**Biaxial strain in the (100) plane as a means of setting the minimum direct gap of B2SbAs (P-4m2)**

Calculations with PBEsol in Quantum ESPRESSO are used to locate the biaxial strain in the (100) plane at which the minimum direct gap of B2SbAs (P-4m2) reaches 0.62 eV to within 0.02 eV. Runs are limited to 0, +1, +2 and +3 %, and no intermediate settings are available.

The initial calculation at 0 % yields 0.83 eV. At the extreme setting used first, the value was too high. Settings on one side are therefore the only ones left, and +1 % was tried next. It gave 0.75 eV. A linear estimate from the last two results places the target near +2.6 %. We therefore run at +3 %, the closest available setting, and obtain 0.52 eV. A straight line through the last two runs reaches the target at about +2.1 %. The nearest available setting is +2 %, which gives 0.63 eV. The target value is thus reached within the tolerance, and the search ends at this point.